Which of these 15 crystals of space group P-1 has a band gap of 0.988 eV, within 0.090 eV? The band gap is calculated with PBEsol in SIESTA 5.4.2, one candidate at a time.

The mean nearest-neighbour distance of each candidate comes from earlier calculations and is collected in the following table.

| candidate | mean nearest-neighbour distance (Å) |
|---|---|
| HfSi2SnO8 | 1.828 |
| HfTiTa4Nb2C8 | 2.208 |
| Sr2CrN3 | 2.037 |
| CaC2 | 1.707 |
| MgSn3O4 | 2.115 |
| HfSiSn2O8 | 1.908 |
| ZnSn3O4 | 2.106 |
| WSe3 | 2.406 |
| Zn2NiCuS8 | 2.191 |
| ZrTiSi4 | 2.512 |
| BeGaAgS3 | 2.182 |
| HfSiGeSnO8 | 1.874 |
| Sr5Sb2PO12 | 2.023 |
| Zr4TaNbW2C8 | 2.231 |
| Ba2Si3Ge | 2.690 |

Earlier results for crystals of space group P-1 show that those with a larger mean nearest-neighbour distance mostly have a smaller band gap, which helps guide the choice.

The search starts with WSe3, which gives 0.000 eV. That is too low, so the next candidate has a smaller mean nearest-neighbour distance: MgSn3O4, with 2.115 Å. It gives 0.958 eV. This is the crystal that was being looked for, so the search ends here.